Matching a set lattice parameter a among crystals with the rock-salt structure that contain boron

Goal: find which of 9 crystals with the rock-salt structure that contain boron has a lattice parameter a of 4.8154 Å, within 0.0500 Å. The lattice parameter a is calculated for one candidate at a time with PBE in VASP 6.6.1.

The mean atomic mass is already known for every candidate and is listed below.

```
candidate	mean atomic mass (u)
BO	13.4
PtB	102.9
BN	12.4
TiB	29.3
BBi	109.9
BTe	69.2
HfB	94.7
TlB	107.6
BSe	44.9
```

In crystals with the rock-salt structure that contain boron, mean atomic mass is a useful guide, since earlier results mostly pair a higher mean atomic mass with a larger lattice parameter a.

Starting with TlB: 5.1837 Å.

Since the value is too high, HfB is tried next for its lower mean atomic mass of 94.7 u. It gives 4.8357 Å.

This is the crystal sought, and the search ends.